Among 9 films with (001) faces, the search looks for an electron affinity of 2.032 eV, allowing 0.200 eV. Each candidate is calculated separately with HSE06 in VASP 6.6.1. Before these calculations, all structures had been relaxed with PBE.

Earlier calculations give the band gap of each candidate:

```json
[
  {"candidate": "TlI(001)", "crystal structure": "rock salt", "film": "10.7 Å", "band gap (eV)": 3.2},
  {"candidate": "TiO2(001)", "crystal structure": "I4_1/amd", "film": "12.1 Å", "band gap (eV)": 2.8},
  {"candidate": "Hg2As3I(001)", "crystal structure": "C2/c", "film": "4.2 Å", "band gap (eV)": 2.0},
  {"candidate": "GeSnO4(001)", "crystal structure": "P2/c", "film": "7.6 Å", "band gap (eV)": 2.3},
  {"candidate": "KNa2F3(001)", "crystal structure": "–", "film": "8 Å, Na at the surface", "band gap (eV)": 6.6},
  {"candidate": "ScN(001)", "crystal structure": "–", "film": "11 Å, Sc at the surface", "band gap (eV)": 1.0},
  {"candidate": "MgZnCdO3(001)", "crystal structure": "–", "film": "9 Å, Cd at the surface", "band gap (eV)": 1.4},
  {"candidate": "SnO2(001)", "crystal structure": "–", "film": "8 Å, Sn at the surface", "band gap (eV)": 2.0},
  {"candidate": "SrCO3(001)", "crystal structure": "Pnma", "film": "12.7 Å", "band gap (eV)": 4.9}
]
```

The search is guided by earlier results for films with (001) faces, in which a larger band gap mostly came with a smaller electron affinity.

1. For MgZnCdO3(001), the first candidate, the electron affinity is 3.829 eV.
2. Above target, so the next candidate is TlI(001), with a larger band gap of 3.2 eV. It gives 2.698 eV.
3. A straight line through the two latest results gives a band gap of about 4.3 eV. SrCO3(001) comes nearest with 4.9 eV, and its result is 0.852 eV.

No match was found in this search. Based on the computed values and the rule used to pick candidates, the crystal sought should have its band gap between 3.2 eV and 4.9 eV. The untried candidates all lie outside this range. TlI(001) came closest, with 2.698 eV.